A search over the biaxial strain in the (010) plane for the volume per atom of TaVNi6 (Pmm2)

At which biaxial strain in the (010) plane does the volume per atom of TaVNi6 (Pmm2) come to 11.645 Å³, within 0.030 Å³? This is determined here with SOGGA calculations carried out in VASP. It should be kept in mind that the runs are restricted to the settings 0, +1.2, +2.4 and +3.6 %.

Starting at +1.2 %, the calculation returns 11.447 Å³. Stretching a crystal usually gives it more volume, as is known from physics. With the current value too low, this fixes the side on which the next setting lies, and +2.4 % was therefore run. Its result was 11.633 Å³. This is close enough to the target to end the search, which took two runs in total.